### Biaxial strain in the (0001) plane and the in-plane stress of GaInP2 (P3m1)

At which biaxial strain in the (0001) plane does the in-plane stress of GaInP2 (P3m1) come to -2.16 GPa, within a tolerance of 0.40 GPa? This is established through calculations with MACE-MPA-0 using MACE 0.3.16. Only the settings -3, -1.5, +1.5 and +3 % are accessible to calculation.

An initial calculation at +1.5 % yields 2.01 GPa. The result so far is too high. The relation that more stretching needs more tensile stress determines the side on which the search continues, and the calculation at -1.5 % yields -2.24 GPa. With this result the target of -2.16 GPa is met within the tolerance, and the search is complete.